The task is to pick from 11 gold-doped crystals one whose substitution energy is 3.4 eV, to within 0.1 eV. I run MACE-MPA-0 calculations in MACE 0.3.16 for one candidate after another.

The table below shows the distance to the site's neighbours for every candidate, taken from earlier calculations.

| candidate | crystal structure | defect | mean distance to neighbours (Å) |
|---|---|---|---|
| CoSi | P2_13 | Au-doped, cell of 32 atoms | 2.630 |
| Ga2Pt | antifluorite | Au-doped, cell of 24 atoms | 2.677 |
| MgCd3S4 | R3m | Au-doped, cell of 32 atoms | 2.553 |
| Pt2Si3 | P6_3/mmc | Au-doped, cell of 40 atoms | 2.602 |
| CuPt | R-3m | Au-doped, cell of 32 atoms | 2.732 |
| MgScGaO4 | R3m | Au-doped, cell of 28 atoms | 2.256 |
| Al6NiPt3 | P3m1 | Au-doped, cell of 30 atoms | 2.771 |
| LiHg | CsCl type | Au-doped, cell of 32 atoms | 2.786 |
| SrCu2As2 | I4/mmm | Au-doped, cell of 25 atoms | 2.635 |
| Ca3Ag3SbAs2 | P-62m | Au-doped, cell of 54 atoms | 3.195 |
| Ga5Ni | I4/mcm | Au-doped, cell of 24 atoms | 2.751 |

Earlier results for gold-doped crystals show that those with a larger distance to the site's neighbours mostly have a lower substitution energy. I use this to choose the next candidate.

1. I start with Au-doped LiHg, whose substitution energy comes out as -0.3 eV.
2. Since that falls short, I pick Au-doped MgScGaO4, with the smaller distance to the site's neighbours of 2.256 Å. Its result is 7.0 eV.
3. The straight line through the last two results crosses the target at a distance to the site's neighbours of about 2.517 Å. I therefore calculate Au-doped MgCd3S4 (2.553 Å), which gives 3.4 eV.

The result is within the tolerance, so this is the crystal I wanted.